We search 17 crystals of three elements for a maximum zone-centre phonon frequency without LO shift of 269.47 cm⁻¹. The tolerance is 10.00 cm⁻¹. Candidates are calculated one after the other with rVV10 in VASP 6.6.1.

Known values of volume per atom from earlier calculations:

\begin{tabular}{lr}
\hline
candidate & volume per atom (Å³) \\
\hline
NbWTe4 (P-6m2) & 27.5 \\
GePbO2 (P4/nmm) & 17.9 \\
Ti3Te5Se (R3) & 27.3 \\
Ge4Se3S (Pm) & 24.4 \\
NbFeSb (half-Heusler) & 18.2 \\
ZrTiS4 (P-3m1) & 21.3 \\
Sc2Ge2Te5 (P-3m1) & 29.9 \\
Sc2Ge2Se5 (P-3m1) & 24.5 \\
NbWS4 (P-6m2) & 19.3 \\
CdPbSe2 (P4/mmm) & 27.5 \\
GeSb4Te7 (P-3m1) & 33.3 \\
NbSbSe4 (P-6m2) & 25.2 \\
B2PN (P-6m2) & 12.6 \\
Ga4BiSb3 (I4mm) & 27.4 \\
Ge2As2Te5 (P-3m1) & 29.2 \\
WTeS (P3m1) & 22.4 \\
TiTeS (P3m1) & 23.9 \\
\hline
\end{tabular}

The choice follows a trend from earlier results for crystals of three elements: where the volume per atom is larger, the maximum zone-centre phonon frequency without LO shift is mostly lower.

First, WTeS: the maximum zone-centre phonon frequency without LO shift is 335.52 cm⁻¹. Too high, so a crystal with a larger volume per atom is tried: TiTeS, at 23.9 Å³, which gives 330.54 cm⁻¹. This is too high, so a crystal with a larger volume per atom is next: NbSbSe4, with 25.2 Å³. It gives 246.96 cm⁻¹. A linear estimate from the last two results points to a volume per atom near 24.8 Å³. The closest remaining candidate is Sc2Ge2Se5 (24.5 Å³). Its result is 263.90 cm⁻¹. This is the crystal sought. In total, four runs were made.